## Setting the mean nearest-neighbour distance of PdPtSi2 (P2_1/m) by varying the biaxial strain in the (100) plane

At what biaxial strain in the (100) plane does the mean nearest-neighbour distance of PdPtSi2 (P2_1/m) reach 2.434 Å, to within 0.001 Å? We answer this with MACE-MPA-0 calculations in MACE. Since calculations could be done at -3, -2, -1 and 0 % only, the question must be answered among these values.

Starting at -2 %, we find 2.432 Å. Because stretching a crystal usually moves its atoms apart and the current value is too low, the search moves to -1 %. The result there is 2.434 Å. Since this is within the tolerance of the target value, the search is complete after two runs.